The aim is to find which of 11 crystals that contain niobium has a shear modulus of 59 GPa, to within 6 GPa. The shear modulus is calculated for one candidate at a time with PET-OMAD-S in UPET.

The formation energy of each candidate is known from earlier calculations and is listed below.

| candidate | structure | formation energy (eV/atom) |
|---|---|---|
| Nb3Pt4 | I4/mmm | −0.6023 |
| Ta3Nb3Pb2 | R32 | 0.1601 |
| Ti2NbW3N6 | P3m1 | −0.9753 |
| Hf2NbCN2 | I4mm | −1.4399 |
| Nb3VSiC3 | P3m1 | −0.6066 |
| Nb7V | P2/m | 0.0291 |
| Ti2Nb2PdSi3 | Pmmm | −0.5708 |
| HfNb3C4 | Pm-3m | −0.7407 |
| HfNb3N4 | P-6m2 | −1.4688 |
| Nb3AsP2 | C2 | −0.9754 |
| NbIr3 | Cu3Au type | −0.6049 |

The choice is guided by earlier results for crystals that contain niobium, in which a higher formation energy usually accompanies a lower shear modulus. The search starts with NbIr3, which gives 191 GPa. The result lies above the target. The next choice, Nb7V, has a higher formation energy of 0.0291 eV/atom and gives 22 GPa. The value falls short of the target, so the next candidate should have a lower formation energy. Ti2Nb2PdSi3, at −0.5708 eV/atom, gives 61 GPa. This meets the target of 59 GPa to within tolerance, and the search among the crystals ends.